Matching a prescribed Young's modulus within a set of crystals that contain aluminium

The question here is which of 16 crystals that contain aluminium has a Young's modulus of 279.77 GPa, within 9.00 GPa. The Young's modulus is calculated for one candidate at a time with PET-OMAD-S in UPET. Earlier calculations give the formation energy of each candidate, as listed below.

```
candidate	structure	formation energy (eV/atom)
Al3InSb2As2	Pm	-0.2191
Al2Ru	Fddd	-0.6873
Al2AsP	Cc	-0.4972
YSc2AlN4	Pm	-1.6567
Al2GaSb2N	Imm2	-0.2000
Al6As5P	Cm	-0.4520
AlGaIn2Sb4	I-4	-0.0941
Al8In2Sb5P5	Cm	-0.2510
AlGaCdS4	I-4	-0.8399
Al2GaP3	P3m1	-0.5117
TaNbAl6	Amm2	-0.3658
AlGaRu2	P4/mmm	-0.4695
AlCuPt2	P4/mmm	-0.7088
ScAlIn2N4	Cmmm	-0.6503
Al2BAsP2	Imm2	-0.3288
Al5GaN6	Pm	-1.3295
```

The choice of the next candidate draws on earlier results for crystals that contain aluminium: there, a higher formation energy mostly accompanies a lower Young's modulus.

The first candidate is AlGaIn2Sb4, with a Young's modulus of 58.00 GPa.

The result is too low, so the next candidate should have a lower formation energy: Al5GaN6, at -1.3295 eV/atom, which gives 281.57 GPa.

The tolerance is satisfied, which identifies this crystal as the one the search was looking for.